We search 13 crystals of four elements for a band gap of 1.30 eV, within 0.06 eV, calculating one candidate after another with LDA in CP2K. Earlier calculations give the volume per atom of each candidate. The table below lists them.

```
candidate    structure  volume per atom (Å³)
Hg4Pb4SeS7          Cm                27.572
Si4GeSnC2          I-4                15.332
YAlBN3            P3m1                10.813
YInCu2O4          C2/m                14.120
InGe2SbTe5       P-3m1                28.346
Al3Ga3SbAs5       P3m1                23.195
AlGaPN           I-4m2                12.642
VGaSi2O8         I-4m2                 9.166
La2ZnNiO6          R-3                11.088
YAl2InN4         P-42m                12.985
Ga2In2AsP3        Pmm2                22.829
Al3B3PN5            Cm                11.596
Ag2HgSnSe4       I-42m                26.619
```

Among crystals of four elements, a larger volume per atom has mostly gone with a smaller band gap in earlier results. That guides which candidate we try. For Al3B3PN5, the first candidate, the band gap is 0.99 eV. That is too low, so the next pick has a smaller volume per atom: VGaSi2O8, at 9.166 Å³. It gives 1.30 eV. This is the crystal we were after, found after two runs.